I wanted to know at which biaxial strain in the (0001) plane the band gap of Al3InO6 (R32) reaches 3.89 eV, within 0.03 eV. I answered this with calculations using PBEsol in VASP 6.6.1. My runs can be set up at -2, -1, 0, +1 and +2 % and nowhere else.

At 0 %, the first run gives 3.63 eV. Since the result is too low and one run cannot show the direction, I ran a second calculation at +1 %. The result is 3.49 eV.

Drawing a straight line through the last two points puts the target at about -1.9 %. At -2 %, the closest available setting, the result is 3.87 eV. The result meets the target of 3.89 eV within the tolerance, so the search ends after three runs.